Which of the crystals of three elements has the wanted minimum direct gap

The question was which of these 11 crystals of three elements has a minimum direct gap of 3.30 eV, give or take 0.10 eV. I ran the candidates one by one with LDA in VASP. Earlier calculations give the mean nearest-neighbour distance for each candidate:

\begin{tabular}{lr}
\hline
candidate & mean nearest-neighbour distance (Å) \\
\hline
NaNbO3 (Pnma) & 2.0403 \\
AlGa5N6 (P3m1) & 1.9165 \\
HfPbO3 (cubic perovskite) & 2.2075 \\
SrZrO3 (R-3c) & 2.1550 \\
Ga6As5P (P3m1) & 2.4037 \\
MgZnTe2 (P3m1) & 2.6506 \\
B6Sb5P (P3m1) & 2.1690 \\
Ga4InN5 (R3m) & 1.9395 \\
LaPO4 (Cmcm) & 1.7483 \\
SiGeO4 (P-42\_1m) & 1.7866 \\
Sc3BN4 (P3m1) & 1.8728 \\
\hline
\end{tabular}

Among crystals of three elements, a larger mean nearest-neighbour distance mostly goes with a smaller minimum direct gap. That guides the choice here.

The first candidate was Sc3BN4. Its minimum direct gap came out at 2.62 eV. The value was too low, so the next candidate needed a smaller mean nearest-neighbour distance. LaPO4 has 1.7483 Å. Its result was 4.25 eV. A straight line through the last two results puts the target at a mean nearest-neighbour distance of about 1.8209 Å. Of those left, SiGeO4 comes nearest, at 1.7866 Å. It gave 3.26 eV. This one fits, so I stopped here.